A minimum direct gap of 4.66 eV, within 0.20 eV, is sought among 13 crystals that contain silicon, calculating the candidates one by one with BEEF-vdW in VASP 6.6.1. The formation energy of each candidate, known from earlier calculations, is listed below.

| candidate | formation energy (eV/atom) |
|---|---|
| MgCdSi2P4 (I-4) | -0.331 |
| Si3N4 (P6_3/m) | -1.074 |
| HfSiS4 (I4_1/amd) | -1.035 |
| Sr2SiO4 (I4/mmm) | -2.860 |
| HfSiSe4 (I4_1/amd) | -0.662 |
| HfSiO4 (I4_1/amd) | -3.235 |
| Cu2HgSiTeSeS2 (Cm) | -0.262 |
| CdSiP2 (I-42d) | -0.203 |
| Y2Si2S7 (C2/m) | -1.241 |
| Y2Si2Se7 (C2/m) | -0.888 |
| MgBeSi2As4 (I-4) | -0.202 |
| Y2Si2O7 (C2/m) | -3.315 |
| SiSe2 (C222_1) | -0.286 |

Earlier results for crystals that contain silicon show that those with a higher formation energy mostly have a smaller minimum direct gap. The choice of candidate follows this rule.

The search starts with Cu2HgSiTeSeS2, which gives 0.30 eV.

This result is too low, so a crystal with a lower formation energy is taken next: Sr2SiO4, with a formation energy of -2.860 eV/atom. It gives 4.65 eV.

This crystal is therefore the one sought, found after two runs.